Candidates: 8 crystals that contain gallium. Wanted: a density of 5.0 g/cm³, allowing 0.1 g/cm³. Each is calculated in turn with LDA in CP2K 2026.2. Candidates with their known mean atomic mass:

```
candidate           mean atomic mass (u)
GaInBiP (Pmm2)                       106
Al2Ga2SbAs3 (Cmm2)                    67
AlGaIn2Sb4 (Pmm2)                    102
AlGa3P4 (P-4m2)                       45
Al2GaSb3 (I-4m2)                      81
GaSb3As3P (Pmm2)                      86
AlGa2BAs4 (Cm)                        60
GaInSe2 (P4/mmm)                      86
```

Past results for crystals that contain gallium: where the mean atomic mass is higher, the density is mostly higher too. Choosing candidates on that basis.

First candidate: AlGaIn2Sb4, density 5.5 g/cm³. That is above the target. Moved to a lower mean atomic mass with GaSb3As3P, at 86 u. Result: 6.2 g/cm³. This went the wrong way. GaSb3As3P does not follow the rule, so there is more to it than the mean atomic mass. Search continues. Going to a lower mean atomic mass because the value is too high: AlGa2BAs4, mean atomic mass 60 u, result 5.0 g/cm³. Match found: this is the crystal that was looked for. Search closed.